### Which of the crystals that contain tungsten has the density we are after?

We have 13 crystals that contain tungsten and want one whose density is 11.4 g/cm³, give or take 0.5 g/cm³. The density is calculated with VASP 6.6.1 at the PBEsol level, one crystal at a time. The table below lists the mean atomic mass of each candidate, which is already known.

```
candidate,structure,mean atomic mass (u)
VWB2,Amm2,64
Ta4WMo3N8,C2/m,82
WSnTe2S2,Imm2,104
PtW3,Cu3Au type,187
TiW3,C2/m,150
Al8NiCuW2,P4/mmm,59
CoW,CsCl type,121
WSb2,Pnnm,142
Ta3W,Fm-3m,182
Zr2Nb2ReW,C2/m,123
Hf2TiWO8,Cmm2,60
W3Si,Pm-3n,145
NiW,R-3m,121
```

We can use earlier results for crystals that contain tungsten here: those with a higher mean atomic mass mostly have a higher density, so this guides the choice. First, W3Si: the calculation gives 16.3 g/cm³. The result is above the target, so the next candidate should have a lower mean atomic mass. We choose WSnTe2S2, with 104 u, and get 6.2 g/cm³. The last two results define a straight line that reaches the target at a mean atomic mass of about 125 u. Zr2Nb2ReW, with 123 u, is the closest of the remaining crystals, and it gives 11.0 g/cm³. This lies within the tolerance, so we have found our crystal after three runs.